Finding the biaxial strain in the (100) plane that gives Al3Ga2Sb5 (Imm2) a chosen volume per atom

For Al3Ga2Sb5 (Imm2), we search for the biaxial strain in the (100) plane that gives a volume per atom of 28.970 Å³ within 0.050 Å³. The calculations use r2SCAN in VASP. The available settings are -2.25, -1.5, -0.75 and 0 %, and no others.

A first calculation at -1.5 % gives 28.669 Å³.

The current result is too low. It is known that stretching a crystal usually gives it more volume. The search accordingly steps to -0.75 %, where the value becomes 28.970 Å³.

The result meets the target within the tolerance, and the search stops after two runs.